Setting the band gap of MgSn5O6 (Cm) by adjusting the strain along [010] under uniaxial stress

Using VASP at the HSE06+D3(BJ) level, I search for the strain along [010] under uniaxial stress that brings the band gap of MgSn5O6 (Cm) to 1.951 eV, with a tolerance of 0.008 eV. For the crystal structures, I relied on a prior relaxation performed with PBE. The settings available to me were 0, +0.8, +1.6 and +2.4 %, and I have no results in between.

The initial run at 0 % gives a value of 1.829 eV. I began at an extreme of the setting range and obtained a value below the target. That left settings on one side only, and I continued with +0.8 %, which yielded 1.880 eV. Drawing a straight line through the two most recent results, I place the target at about +1.91 %. The calculation at +1.6 %, the closest setting available, yields 1.929 eV. Since the previous step went the right way but not far enough, the next run is at +2.4 %. The result is 1.967 eV. The search ended without a match. Between the adjacent settings +1.6 % and +2.4 %, the result passes through 1.951 eV, but neither run falls within the tolerance. Of the two, +2.4 % comes closest with 1.967 eV. Interpolating linearly, I estimate that the target corresponds to about +2.06 %.